## Finding the biaxial strain in the (001) plane that gives VCrNi8 (P4/m) a chosen in-plane stress

The goal here is to find the biaxial strain in the (001) plane at which VCrNi8 (P4/m) has an in-plane stress of -5.928 GPa, within 0.500 GPa. We answer this with HSE06, using the unnamed code. Calculations are available at -2.4, -1.2, +1.2 and +2.4 % and at no other settings.

The search begins with a run at +2.4 %, which gives 3.838 GPa.

We know that more stretching needs more tensile stress. With the current value too high, this points to +1.2 % as the next setting, which gives 2.074 GPa.

The value moved toward the target, though not far enough. So we continue to -1.2 %, which gives -2.634 GPa.

A straight line through the last two runs reaches the target at about -2.9 %. The nearest available setting is -2.4 %, which gives -5.851 GPa.

This is within the tolerance, so the search ends after four runs.